This report tracks a search among 8 crystals of space group R3m for a Young's modulus of 75.33 GPa within 2.00 GPa, using rVV10 in VASP 6.6.1, one candidate per run. For each candidate, the mean nearest-neighbour distance from earlier calculations is listed below.

| candidate | mean nearest-neighbour distance (Å) |
|---|---|
| WS2 | 2.4429 |
| Ge4Se3S | 2.6149 |
| BN | 1.4528 |
| Ge4SeS3 | 2.5787 |
| MoTe2 | 2.7699 |
| GeTe | 2.8801 |
| MoSe2 | 2.5740 |
| WTe2 | 2.7744 |

Earlier results for crystals of space group R3m show that those with a larger mean nearest-neighbour distance mostly have a lower Young's modulus. This guides the choice.

The first calculation, for Ge4Se3S, gives 54.95 GPa. The value falls short, so we choose a smaller mean nearest-neighbour distance. WS2, with 2.4429 Å, gives 96.03 GPa. A straight line through the last two results puts the target at a mean nearest-neighbour distance of about 2.5296 Å. Of the remaining candidates, MoSe2 comes nearest (2.5740 Å) and gives 75.66 GPa. This is the crystal that was looked for, and the search ends.